Among 10 crystals that contain boron, the aim is to find one whose electronic permittivity is 7.9, within 0.2. Each candidate is calculated in turn with r2SCAN using the unnamed code. Earlier calculations provide the band gap for all candidates, shown in the table.

| candidate | structure | band gap (eV) |
|---|---|---|
| AlGa3InBP6 | P1 | 1.49 |
| CuBS2 | I-42d | 1.95 |
| Ba3BPO3 | P6_3/mmc | 1.76 |
| B2AsN | Cm | 2.17 |
| B4As3P | Cm | 1.24 |
| B2AsP | Cm | 1.24 |
| GaBP2 | Cm | 1.21 |
| AlBN2 | Pmc2_1 | 4.75 |
| Al2GaB5N8 | Pm | 4.71 |
| Al3BN4 | Cmc2_1 | 4.39 |

Earlier results for crystals that contain boron show that those with a larger band gap mostly have a lower electronic permittivity. This guides the choice of the next candidate.

For the first candidate, B2AsP, the result is 9.0.

The result is above the target. The next candidate, CuBS2, has a larger band gap of 1.95 eV and gives 7.8.

Since the value is within the tolerance, this crystal is the answer, and no further crystals need to be checked.